Calculations with PBEsol in CP2K 2026.2 were run to find the biaxial strain in the (001) plane that brought the volume per atom of ZrHf2TiO8 (Pmm2) to 19.445 Å³ within 0.020 Å³. Runs were restricted to -2, -1, 0, +1 and +2 %.

At -2 %, the initial run yielded 19.259 Å³. It was known that stretching a crystal usually gives it more volume. As the current value was too low, the search moved to 0 %, which gave 19.440 Å³. The tolerance was met, and the search ended here.